Screening films that contain sulfur for a given electron affinity

Which of 13 films that contain sulfur has an electron affinity of 3.20 eV, within 0.06 eV? The electron affinity is calculated with HSE06 in the unnamed code, one candidate at a time.

The band gap of each candidate is known from earlier calculations. The values are listed below.

```
candidate        crystal structure    film  band gap (eV)
Cu2SiS3(100)                Cmc2_1  16.2 Å          2.700
Mg2ZnCd2S5(100)               Imm2   8.0 Å          3.266
YS2(010)                      C2/m   8.5 Å          2.836
ZnCd2Hg2S5(010)                 Cm   6.1 Å          2.348
Mg2ZnSe2S(100)              Cmc2_1   6.2 Å          3.521
Mg2CdSeS2(100)              Cmc2_1  18.5 Å          3.497
Ag2SO3(001)                 P2_1/c  14.1 Å          3.708
BeAg2SnS4(100)                 I-4   8.4 Å          2.347
Mg2AlAgS4(100)               I-42m  11.3 Å          2.523
SrAlGaS4(101)               P4/nbm   9.2 Å          3.576
AlAgHg2S4(100)               I-42m   8.6 Å          2.460
Cu2GeSe2S(100)              Cmc2_1   5.8 Å          1.867
CdAg2SiS4(100)               I-42m  13.8 Å          1.701
```

Earlier results for films that contain sulfur show that those with a larger band gap mostly have a smaller electron affinity. This guides the choice of candidate. The first candidate is YS2(010). Its electron affinity comes out at 2.74 eV. Since the result is too low, ZnCd2Hg2S5(010) comes next. Its band gap of 2.348 eV is smaller. The calculation gives 3.97 eV. The last two results suggest, on a straight line, a band gap of about 2.653 eV. So Cu2SiS3(100) comes next, with 2.700 eV. It gives 3.17 eV. This meets the target of 3.20 eV, so the search ends here.